**Finding the biaxial strain in the (0001) plane that gives GaIn5P6 (P3m1) a desired density**

For GaIn5P6 (P3m1), the biaxial strain in the (0001) plane is sought at which its density comes to 4.473 g/cm³, within 0.010 g/cm³, by means of PBEsol calculations performed with SIESTA 5.4.2. Calculations are available only at -2, -1, 0, +1 and +2 %, so the answer can be given only in terms of these settings.

At 0 %, the initial run produces 4.600 g/cm³.

The present value is too high. Given that stretching a crystal usually lowers its density, the appropriate step is towards +2 %, and the run at that setting returned 4.468 g/cm³. This falls within the tolerance around the target of 4.473 g/cm³, so the search closes after two runs.